# Finding the pressure that gives In2SeS (P3m1) a chosen minimum optical phonon frequency

The question is at which pressure the minimum optical phonon frequency of In2SeS (P3m1) reaches 30.99 cm⁻¹, within 0.60 cm⁻¹. Calculations with PBE+D3(BJ) in the unnamed code answer it. Values can be obtained at 0, 1.5, 3 and 4.5 GPa, but not in between.

The first run, at 4.5 GPa, gives 33.27 cm⁻¹. Too high a result at the end of the range leaves only one direction open. The first run gave such a result. The next run therefore uses 1.5 GPa. It yields 26.67 cm⁻¹.

A straight line through the last two runs reaches the target at about 3.5 GPa. The nearest setting available is 3 GPa. It gives 30.78 cm⁻¹. This lies close enough to the target of 30.99 cm⁻¹. The search stops after three runs.